**ZnS (wurtzite): finding the biaxial strain in the (11-20) plane that gives the wanted band gap**

At what biaxial strain in the (11-20) plane does the band gap of ZnS (wurtzite) reach 1.882 eV, within 0.020 eV? We answer this with AM05 calculations in Elk. Before these calculations, the structures had been relaxed with PBEsol. Keep the available settings in mind. They are -3, -1.5, 0, +1.5 and +3 %, and nothing in between.

The first try is at 0 %, and it gives 2.285 eV.

We are above the target, but one run gives no direction. The second run, at +3 %, gives 1.890 eV.

The search ends here, after two runs, since this result meets the target within the tolerance.